## Searching crystals of space group I-4 that contain nitrogen for a given band gap

We want to find, among 9 crystals of space group I-4 that contain nitrogen, one with a band gap of 2.5 eV (within 0.1 eV). Each candidate is calculated in turn using PBEsol in Quantum ESPRESSO.

For each candidate we already have the formation energy from earlier calculations:

```
candidate  formation energy (eV/atom)
Li3InH8N4                      -0.407
HfSi5N8                        -1.155
Ge5SnN8                        -0.059
MgAl2GeN4                      -1.064
MgGa2GeN4                      -0.632
Ga4As2PN                       -0.304
Sc2AlGaN4                      -1.319
Ca2TiGeN4                      -1.091
YScGa2N4                       -1.047
```

Earlier results for crystals of space group I-4 that contain nitrogen suggest that a higher formation energy usually goes with a smaller band gap, and we use that to guide the choice.

1. First up is MgGa2GeN4, and its band gap is 2.0 eV.
2. This is too low. Going to a lower formation energy leads to YScGa2N4, at -1.047 eV/atom, which gives 2.5 eV.

So this is the one, and the search ends after two runs.